Finding the strain along [0001] under uniaxial stress at which AlIn6As3P4 (R3m) reaches a target mean nearest-neighbour distance

We sought the strain along [0001] under uniaxial stress at which the mean nearest-neighbour distance of AlIn6As3P4 (R3m) reaches 2.5274 Å, within 0.0005 Å, using PBEsol calculations in VASP. Within this study, runs can be made at -0.5, 0, +0.5 and +1 % and at no other setting.

Our initial setting of 0 % gives 2.5304 Å. At this stage the result was too high. It is known that stretching a crystal usually moves its atoms apart, so −0.5 % was chosen next, giving 2.5274 Å. This lies within the tolerance, and the search for 2.5274 Å ended after two runs.